The density is to be 3.9 g/cm³, within 0.1 g/cm³, for one of 10 crystals of space group P-4m2. Candidates are calculated singly with MACE-MPA-0, using MACE.

The mean atomic mass, already known for each candidate, is listed below.

```
candidate,mean atomic mass (u)
Hf3TiS8,70.0
Li4Zr2SiGeO10,26.2
ScZnAlC2,32.3
In2AsN,79.6
ScZnGaC2,40.8
CdHgS2,94.3
Ba2Sr2HfTi2NbO12,50.5
TiNb3Ru8,94.6
Si3Sn,50.7
Cr3Fe3Ni2N2,46.9
```

We are guided by earlier results for crystals of space group P-4m2: where the mean atomic mass is higher, the density is mostly higher as well. First, Ba2Sr2HfTi2NbO12: 6.2 g/cm³. Too high. We therefore take ScZnAlC2, whose mean atomic mass is lower (32.3 u), and obtain 4.0 g/cm³. That matches the target within the tolerance, and the search is complete after two runs.